**Search for a wanted effective electron mass among crystals that contain hafnium**

The goal is an effective electron mass of 0.830 mₑ, within 0.040 mₑ, and the candidates are 13 crystals that contain hafnium. Calculations with GLLB-SC in GPAW 26.7.0 are done for one candidate at a time. Before these calculations, the structures were relaxed with PBEsol.

Earlier calculations give the minimum direct gap of each candidate, as listed below.

| candidate | minimum direct gap (eV) |
|---|---|
| ZrHf3O8 (Amm2) | 7.7 |
| HfSi5N8 (Pm) | 5.2 |
| ZrHfS4 (P-4m2) | 1.9 |
| HfGe5N8 (I-4) | 2.7 |
| Cs2HfS3 (P2_1/m) | 3.1 |
| HfO2 (P4_2/mnm) | 7.0 |
| HfPdSn (half-Heusler) | 1.4 |
| HfSi4GeN8 (F-43m) | 4.9 |
| HfO2 (P2_1/c) | 7.1 |
| Hf3SnO8 (I-42m) | 6.5 |
| HfTiSe2S2 (C2) | 2.8 |
| HfSn3Se2S6 (Cm) | 1.2 |
| Sr2HfSnO6 (P4/mmm) | 5.5 |

In earlier results for crystals that contain hafnium, the minimum direct gap and the effective electron mass mostly rise together, so that a larger minimum direct gap tends to mean a larger effective electron mass. The candidates are picked with this in mind.

Starting with HfGe5N8, the calculated effective electron mass is 0.243 mₑ. Since the value is too low, the next choice is Sr2HfSnO6, with a larger minimum direct gap of 5.5 eV. The result is 0.371 mₑ. The result is below the target. We therefore move to a crystal with a larger minimum direct gap, namely ZrHf3O8 (7.7 eV), which gives 1.196 mₑ. A straight line through the last two results puts the target at a minimum direct gap of about 6.7 eV. Of the candidates left, Hf3SnO8 comes nearest, at 6.5 eV, and it gives 0.680 mₑ. A linear estimate from the last two results places the target near a minimum direct gap of 6.8 eV. The closest remaining candidate is HfO2 (P4_2/mnm) (7.0 eV), which gives 0.848 mₑ. With this result, the search for a crystal near 0.830 mₑ is complete.